Here we look for a biaxial strain in the (0001) plane that brings the strain normal to the plane of ZnPbNCl (P3m1) to 1.17 %. The tolerance is 0.10 %. The runs use rev-vdW-DF2 in VASP 6.6.1. Only a fixed set of settings can be run: -3, -1.5, +1.5 and +3 %.

At −1.5 %, the first run gives 0.61 %. The last value was too low. Since a crystal that is stretched in a plane usually gets thinner across it, the right move is toward −3 %. The result there is 1.15 %. That is within the tolerance, so the search stops here.